C-axis phonon-limited resistivity at 300 K of MgB2 (P6/mmm) as a function of strain along [0001] under uniaxial stress

At which strain along [0001] under uniaxial stress does the c-axis phonon-limited resistivity at 300 K of MgB2 (P6/mmm) reach 6.7 μΩ cm, within 0.1 μΩ cm? r2SCAN calculations in the unnamed plane-wave code answer this. Calculations are available only at -1.6, -0.8, 0, +0.8 and +1.6 %.

Starting at 0 %, the run gives 6.2 μΩ cm. The value lies below the target, and a probe at -0.8 % follows to find the direction. It returns 5.7 μΩ cm.

The last two results, joined by a straight line, point to about +0.80 %. At +0.8 %, the nearest setting, the result is 6.7 μΩ cm. The result lies within the tolerance, and the search stops here.